Using UPET at the PET-OMAD-S+D3(BJ) level, I search 11 crystals that contain indium for a formation energy of −0.262 eV/atom, with a tolerance of 0.050 eV/atom, calculating one candidate at a time.

I start from the volume per atom values of the candidates, known from earlier calculations and collected in the following table.

| candidate | structure | volume per atom (Å³) |
|---|---|---|
| Y2Sc3InN6 | C2/m | 12.126 |
| InP | wurtzite | 24.684 |
| InAs | wurtzite | 27.369 |
| YScInN3 | P3m1 | 12.337 |
| ScGa2In3N6 | Cm | 13.587 |
| AlInP2 | Pmc2_1 | 22.164 |
| YScInN3 | Imm2 | 12.386 |
| Al2GaInSb4 | P1 | 29.230 |
| In6SbAs3P2 | P31m | 27.272 |
| In6Sb2AsP3 | P31m | 27.799 |
| Al5InN6 | R32 | 10.439 |

Earlier results for crystals that contain indium show that those with a larger volume per atom mostly have a higher formation energy. I use this trend to guide the choice of the next candidate.

I begin with In6SbAs3P2 and find a formation energy of −0.104 eV/atom. Too high. A crystal with a smaller volume per atom comes next, namely InP at 24.684 Å³, which gives −0.149 eV/atom. Since the value is too high, the next candidate should have a smaller volume per atom. I take AlInP2 (22.164 Å³), which yields −0.325 eV/atom. I conclude the search after three runs without finding the wanted crystal. The search rule, together with the computed values, places the required volume per atom between 22.164 Å³ and 24.684 Å³, and none of the candidates not yet tried lies there. Of all results, the value for AlInP2, −0.325 eV/atom, came closest.